The question is which pressure gives CaGa5 (F-43m) a mean nearest-neighbour distance of 2.951 Å, to within 0.002 Å, and it is answered by PBE calculations in VASP 6.6.1. Here the available settings are 0, 0.5, 1 and 2 GPa, and results exist for no others.

At 0.5 GPa, the first run gives a value of 2.940 Å. We know that pressure usually brings the atoms closer together. With the value so far too low, this tells us to continue with 0 GPa, and that run yields 2.950 Å. This meets the target of 2.951 Å within the tolerance, which ends the search.